# Tuning the volume per atom of RbAsO2 (Pbcm) by share of Rb replaced by Cs

We want the share of Rb replaced by Cs at which RbAsO2 (Pbcm) has a volume per atom of 21.492 Å³, to within 0.100 Å³. The runs below use PBE+D3(BJ) in SIESTA 5.4.2. Only the settings 0, 25, 50, 75 and 100 % can be used here, so any value in between has to be judged from these runs.

Run 1 is at 25 % and yields 20.235 Å³. Since the value is too low and one run says nothing about direction, we add a run at 75 %, which yields 21.468 Å³. That result is close enough to the target, and the search ends.